Sought among 10 films with (10-10) faces: an ionisation energy of 5.85 eV, within 0.05 eV. Candidates are calculated one at a time with PBE in VASP.

Each candidate's band gap is already known from earlier calculations:

```
candidate          crystal structure                     film  band gap (eV)
GaAs(10-10)                 wurtzite                   10.6 Å           0.84
AlSb(10-10)                 wurtzite                   15.2 Å           0.98
Ga6Sb3AsP2(10-10)               P31m                    6.2 Å           0.48
GaP(10-10)                  wurtzite                   10.1 Å           1.47
InN(10-10)                  wurtzite                   15.5 Å           0.16
CdTe(10-10)                        –  12 Å, Te at the surface           1.19
InSb(10-10)                 wurtzite                   12.2 Å           0.48
AlGa5N6(10-10)                  P31m                   14.4 Å           1.94
Si5PbC6(10-10)                  P31m                   14.4 Å           1.56
CdPbTe2(10-10)                  R-3m                    5.2 Å           0.64
```

For films with (10-10) faces, earlier results link a larger band gap mostly to a higher ionisation energy. The choice of candidates follows this.

1. InSb(10-10) first. Its ionisation energy comes out as 4.54 eV.
2. Since the result falls short, the next pick has a larger band gap: AlGa5N6(10-10) at 1.94 eV, yielding 5.91 eV.
3. The value is above the target, so the next candidate has a smaller band gap. This is Si5PbC6(10-10) (1.56 eV), which gives 5.87 eV.

Match found after three runs: this crystal meets 5.85 eV within tolerance.